### Identifying a crystal with a specified longitudinal speed of sound among crystals of space group Pmma

A search was undertaken among 10 crystals of space group Pmma for a longitudinal speed of sound of 4.9 km/s, within 0.1 km/s. Candidates are treated individually, with PET-OMAD-S in UPET.

The table below records the mean nearest-neighbour distance of the candidates, taken from earlier calculations.

| candidate | mean nearest-neighbour distance (Å) |
|---|---|
| PtW | 2.7306 |
| VPt | 2.6497 |
| TaPt | 2.7831 |
| IrW | 2.7126 |
| IrMo | 2.7019 |
| ZrTaN2 | 2.2248 |
| NbPt | 2.7769 |
| HfTiW2O8 | 1.9907 |
| CaZrIr4 | 2.7184 |
| MgCd | 2.9969 |

Within crystals of space group Pmma, earlier results suggest that the longitudinal speed of sound is mostly lower where the mean nearest-neighbour distance is larger. The candidates are chosen with this in mind.

The search started from IrMo, for which the calculated longitudinal speed of sound is 5.6 km/s.

Since the value exceeds the target, the next candidate was chosen with a larger mean nearest-neighbour distance. This is MgCd, at 2.9969 Å, and the result was 3.6 km/s.

A linear estimate from the last two results suggests a mean nearest-neighbour distance of roughly 2.8052 Å. The closest remaining candidate is TaPt, with 2.7831 Å, whose calculation yielded 4.5 km/s.

From a linear estimate through the last two points, a mean nearest-neighbour distance of about 2.6881 Å is expected to meet the target. IrW, with 2.7126 Å, lies closest, and it gave 5.1 km/s.

The last two results, taken on a straight line, point to a mean nearest-neighbour distance of approximately 2.7361 Å. This is best matched among the remaining crystals by PtW, with 2.7306 Å. The result was 4.9 km/s.

This identifies the crystal sought, and no further candidates need to be examined.